# Adjusting the pressure to set the band gap of NaYF4 (R-3m)

The target is a band gap of 12.499 eV for NaYF4 (R-3m), with a tolerance of 0.008 eV. We vary the pressure and calculate each setting with GLLB-SC in GPAW. We took the structures as relaxed with LDA and did not relax them again. The choice is limited to 0, 2.5, 5 and 7.5 GPa. Runs at other settings are not possible.

At 5 GPa, the first calculation gives 12.462 eV. Since the result is too low and the direction is not yet known, a second run follows at 2.5 GPa, giving 12.498 eV. With this result inside the tolerance, the search is complete. It took two runs in total.